To find the pressure at which BN (P6_3/mmc) has a lattice parameter c of 6.190 Å within 0.020 Å, runs at several settings are calculated with r2SCAN+rVV10 in VASP. Calculations are available only at 0, 1, 2 and 3 GPa.

At 0 GPa, the first calculation gives 6.532 Å. The value found up to this point is too high. Pressure usually shortens the lattice parameters, so the search moves to 1 GPa, where the result is 6.392 Å. A straight line through the last two runs reaches the target at about 2.4 GPa. The nearest available setting is 2 GPa, which gives 6.282 Å. By a linear estimate from the last two runs, the target lies at about 2.8 GPa. The closest setting that can be used is 3 GPa, and it gives 6.189 Å. The result is within the tolerance, and with that the search is complete after four runs.